Candidates for a given band gap from crystals of space group I4/mmm

Among 13 crystals of space group I4/mmm, which one has a band gap of 2.013 eV? The tolerance is 0.080 eV. Candidates are calculated one after another with rSCAN in GPAW.

For every candidate, the mean atomic mass is known in advance. It is listed below.

```
candidate,mean atomic mass (u)
Co3Ni,58.87
Li2CN2,10.78
NiCu3,62.33
Cu2PbS2,79.68
ZrAl3,43.04
ZrGa3,75.10
WSi2,80.00
MgC2,16.11
BaC2,53.78
Hf2TaC3,95.66
SrC2,37.21
CaCu2S2,46.26
SrCu2S2,55.77
```

Among crystals of space group I4/mmm, a higher mean atomic mass mostly goes with a smaller band gap. The search uses this rule to choose the next candidate.

1. First, WSi2 is calculated. The result is 0.000 eV.
2. The target is higher than this result. A candidate with a lower mean atomic mass is therefore chosen. ZrAl3, at 43.04 u, gives 0.000 eV.
3. The result falls short of the target. So we choose Li2CN2, whose mean atomic mass is lower at 10.78 u. Its result is 4.016 eV.
4. The value is above the target. The next candidate needs a higher mean atomic mass. SrC2 has 37.21 u and gives 1.977 eV.

This matches the target of 2.013 eV within the tolerance. It is the crystal that was sought.